Here is our question. At which thickness of a film with (001) faces does the surface energy of NiSi (P2_13) reach 1.090 J/m², within 0.006 J/m²? We answer it with PBEsol calculations in VASP 6.6.1. Only the following settings can be chosen for a run: 4.5, 6.7, 8.9 and 11.2 Å.

The first run is at 4.5 Å. It gives 1.199 J/m². The first run sat at one end of the range of settings, and its result came out too high. That leaves settings on one side only. The next run, at 8.9 Å, gives 1.094 J/m². That is what we wanted. The target of 1.090 J/m² is reached within the tolerance, and the search ends after two runs.